Dependence of the volume per atom of Zn2SeS (P-4m2) on share of Zn replaced by Mg

The question addressed here is at which share of Zn replaced by Mg the volume per atom of Zn2SeS (P-4m2) comes to 24.1 Å³ within 0.2 Å³. Calculations with PET-OMat-S+D3(BJ) in UPET 0.3.1 provide the answer. Calculations are available only at the settings 0, 25, 50, 75 and 100 %.

The first run, at 25 %, gives 21.7 Å³. The result lies below the target. Since one run alone does not indicate the direction, a second run follows at 75 %, giving 23.2 Å³. The last step moved in the right direction but not far enough, so the next run is made at 100 %. It gives 24.0 Å³. The result therefore matches the target of 24.1 Å³ within the tolerance, and no further runs are needed.